This section determines the biaxial strain in the (0001) plane at which VPtSi (P6_3/mmc) has a volume per atom of 13.401 Å³, within 0.020 Å³, using PBEsol in VASP. Calculations can only be run at -1.5, -0.75, 0, +0.75 and +1.5 %.

The search begins at +0.75 %, which gives 13.604 Å³. Because stretching a crystal usually gives it more volume, a value that is too high calls for a move toward 0 %. The run there gives 13.497 Å³.

The last two runs, joined by a straight line, point to about -0.67 %. Taking the nearest setting, -0.75 %, gives 13.392 Å³. The target of 13.401 Å³ is met within the tolerance, and no further runs are needed.